Here I looked for the biaxial strain in the (0001) plane that gives ZrHfAl4C5 (R3m) a density of 5.561 g/cm³, allowing a deviation of 0.010 g/cm³. All runs used PBE in VASP. One thing to be aware of is that the setting cannot be varied freely. Runs are possible at -1.6, -0.8, 0, +0.8 and +1.6 % and at no other values.

The first run, at 0 %, gives 5.494 g/cm³. The current result is too low, and stretching a crystal usually lowers its density. Putting those two together, the next setting to try was -1.6 %. It gave 5.635 g/cm³. The last two points, joined by a straight line, hit the target at about -0.76 %. The nearest setting to that is -0.8 %, which comes out at 5.564 g/cm³. This is close enough to the target of 5.561 g/cm³, and the search ends after three runs.

So you can follow the steps, I have put all the runs in a table in the order they were made.

| strain (%) | density (g/cm³) |
|---|---|
| 0 | 5.494 |
| -1.6 | 5.635 |
| -0.8 | 5.564 |